### Screening crystals of space group I4/mmm by elastic constant C11

This search goes through 14 crystals of space group I4/mmm looking for an elastic constant C11 of 212.4 GPa (tolerance 20.0 GPa). Each candidate is calculated on its own, using MACE-MPA-0 in MACE 0.3.16.

The table below gives the mean nearest-neighbour distance of each candidate, taken from earlier calculations.

| candidate | mean nearest-neighbour distance (Å) |
|---|---|
| CaS2 | 2.3929 |
| Sc2TeO2 | 2.3315 |
| CuPd3 | 2.7360 |
| Sr4Bi2O | 2.8970 |
| In4Ag3 | 3.0470 |
| Li2Ta2CdO7 | 2.0477 |
| TiTaGe | 2.6631 |
| ZrTa7C8 | 2.2322 |
| AlCu5Au2 | 2.5776 |
| InAu2 | 2.8386 |
| Ti4TaC5 | 2.1572 |
| TaW3Si8 | 2.6210 |
| Si2Bi2O | 2.1469 |
| SnPb6Se7 | 3.0820 |

Earlier work on crystals of space group I4/mmm suggests a rule of thumb: where the mean nearest-neighbour distance is larger, the elastic constant C11 is mostly lower. We follow it here. We started with SnPb6Se7. Its elastic constant C11 comes out at 71.3 GPa. That falls short. Trying a smaller mean nearest-neighbour distance with InAu2 (2.8386 Å) gives 92.9 GPa. Below target. Next is TiTaGe, with a smaller mean nearest-neighbour distance (2.6631 Å). Result: 170.0 GPa. Drawing a straight line through the two latest points suggests a mean nearest-neighbour distance near 2.5666 Å. So next is AlCu5Au2 (2.5776 Å): 212.2 GPa. This is the crystal we were looking for, found after four runs.